Targeting a prescribed density of LaGa2BiO6 (P4/mmm) via the pressure

At which pressure does LaGa2BiO6 (P4/mmm) attain a density of 8.527 g/cm³ (tolerance 0.020 g/cm³)? This is addressed with PBE calculations performed in VASP 6.6.1. Calculations are available only at the following settings: 0, 2.5, 5 and 10 GPa.

The search starts at 0 GPa, giving 8.104 g/cm³.
The current value is too low. Since pressure raises the density, the next run uses 2.5 GPa and gives 8.219 g/cm³.
A linear fit to the two most recent results places the target near 9.2 GPa. At 10 GPa, the nearest setting available, the result is 8.533 g/cm³.
The target of 8.527 g/cm³ is thus reached within tolerance after three runs.